Selecting a crystal with a set formation energy from crystals of space group Cm

The search covers 11 crystals of space group Cm and looks for a formation energy of -0.298 eV/atom within 0.060 eV/atom. Each candidate is calculated in turn with PBEsol in VASP 6.6.1.

Earlier calculations give the mean nearest-neighbour distance of each candidate:

```
candidate      mean nearest-neighbour distance (Å)
HfTiW2N4O4                                  1.9049
Ge3Sn2Se2S3                                 2.5284
Y3Ga3In2N8                                  2.1911
Al2Ga3InAs4N2                               2.1295
B6PN5                                       1.5967
MgZnCd2O4                                   2.0213
TaWMo3                                      2.7108
CoNiSnS4                                    2.2359
Al2GaBP4                                    2.1748
AlGa4InN6                                   1.9409
Mg3Zn3Cd2O8                                 1.9923
```

For crystals of space group Cm, the formation energy is mostly higher where the mean nearest-neighbour distance is larger, according to earlier results. The next candidate is chosen on this basis.

The search starts with Mg3Zn3Cd2O8, whose formation energy comes out as -1.801 eV/atom. This is too low, so the next candidate has a larger mean nearest-neighbour distance: TaWMo3, with 2.7108 Å. It gives -0.076 eV/atom. A straight line through the last two results puts the target at a mean nearest-neighbour distance of about 2.6183 Å. Of the remaining candidates, Ge3Sn2Se2S3 comes nearest (2.5284 Å) and gives -0.319 eV/atom. With this crystal the target -0.298 eV/atom is met, and the search ends after three runs.